# On locating a prescribed shear modulus among crystals of four elements

The following question is considered: which of 10 crystals of four elements has a shear modulus of 87.73 GPa, within 5.00 GPa? The shear modulus is obtained with PET-OMAD-S in UPET 0.3.1, one candidate after another. The table below lists the mean nearest-neighbour distance of the candidates, as obtained in earlier calculations.

```
candidate    structure  mean nearest-neighbour distance (Å)
Mg2Ge2N3Cl3         R3                               2.0997
HfNiRuSi2        I-4m2                               2.4252
ZrSiCN          P4/mmm                               2.1673
AlGaInSb3         P3m1                               2.6862
In2CoAg3O6        C2/m                               1.9976
YSc2AlN4          C2/m                               2.1869
LiSiGeN3            Cm                               1.7976
Ta2NbVC4          Pmm2                               2.1601
Zn2Hg2TeS3        P3m1                               2.4355
Cu6SbAsS8           Pm                               2.2642
```

The selection makes use of the observation, from earlier results for crystals of four elements, that a larger mean nearest-neighbour distance is mostly accompanied by a lower shear modulus.

The calculation is first performed for YSc2AlN4, yielding a shear modulus of 127.74 GPa.

The value is too high. The next candidate is therefore HfNiRuSi2, whose mean nearest-neighbour distance is larger, at 2.4252 Å, and for which 85.79 GPa is obtained.

This crystal meets the target of 87.73 GPa within the tolerance and is thus the one that was sought. The search required two runs.